We search 9 crystals that contain bismuth for a formation energy of -2.52 eV/atom, within 0.09 eV/atom, calculating one candidate after another with SevenNet-0+D3(BJ) in SevenNet 0.13.0.

The table shows the volume per atom of every candidate, taken from earlier calculations.

```
candidate  structure  volume per atom (Å³)
AuBiAsCl         R3m                 29.04
NaZr2BiO6     P4/mmm                 14.11
ScBiO3          Pmm2                 14.53
Cu2BiSbS4     P2_1/m                 20.54
LiBiO2      I4_1/amd                 13.03
NaHf2BiO6     P4/mmm                 13.61
NaTi2BiO6     P4/mmm                 11.64
BiSCl           Pnma                 25.21
BiSbTeSe2       C2/m                 28.94
```

For crystals that contain bismuth, earlier results point to a pattern: when the volume per atom is larger, the formation energy is mostly higher as well. We choose candidates with that in mind.

First up is AuBiAsCl, which gives -0.02 eV/atom.

That is too high, so the next pick has a smaller volume per atom: LiBiO2, at 13.03 Å³. It gives -1.51 eV/atom.

Too high. We move to a smaller volume per atom and take NaTi2BiO6, with 11.64 Å³, which gives -2.50 eV/atom.

NaTi2BiO6 meets the target with -2.50 eV/atom, after three runs.